I want to find the thickness of a film with (110) faces at which AlWAs (I4mm) has a density of states near the Fermi level of 0.706 states/eV per atom, within 0.010 states/eV per atom. For this I use PBEsol in VASP. For this question I work with the settings 4.6, 7, 9.3 and 11.6 Å only, because those are the ones at which a run can be done.

The first run, at 9.3 Å, gives 0.617 states/eV per atom. This falls short of the target. To see which way the value moves, I add a run at 11.6 Å and get 0.600 states/eV per atom. The last step went the wrong way, so I try 7 Å, on the other side. It gives 0.712 states/eV per atom. This is close enough to the target of 0.706 states/eV per atom, and the search ends after three runs.